The task is to find, among 13 crystals that contain scandium, one with a Young's modulus of 329.9 GPa (within 10.0 GPa). Candidates are calculated one by one using PET-MAD-S 1.6 in UPET 0.3.1.

We have the volume per atom for all candidates from earlier calculations. They are listed here.

```
candidate	volume per atom (Å³)
Ba2SrSc2S6 (I4mm)	27.2
Sc7InN8 (Cmmm)	11.4
NaScNCl (R3m)	15.9
ScIn5N6 (Cm)	15.4
ScVMo2 (P2/m)	16.2
ScAl3C3 (P6_3/mmc)	11.6
YSc2AlN4 (C2/m)	11.5
ScTaP2 (P3m1)	17.4
YSc2InN4 (R3m)	12.4
LuScF6 (P2/m)	12.8
Sc2AlGaS6 (Cm)	20.4
ScGa5N6 (P3m1)	11.9
Sc3GaP4 (Cm)	24.6
```

In earlier results for crystals that contain scandium, the Young's modulus was mostly lower where the volume per atom was larger. This helps decide which candidate to try. First up is Ba2SrSc2S6, with a Young's modulus of 61.0 GPa. The value falls short, so we pick ScIn5N6, with a smaller volume per atom of 15.4 Å³. Its result is 141.2 GPa. That is too low, so next is a crystal with a smaller volume per atom. This is Sc7InN8, at 11.4 Å³, and it gives 360.5 GPa. The linear estimate is a volume per atom of about 12.0 Å³. ScGa5N6, whose volume per atom is 11.9 Å³, comes nearest and gives 214.0 GPa. The result is too low. We move to YSc2AlN4, whose volume per atom is smaller at 11.5 Å³, and get 324.6 GPa. Found it after five runs. The search ends.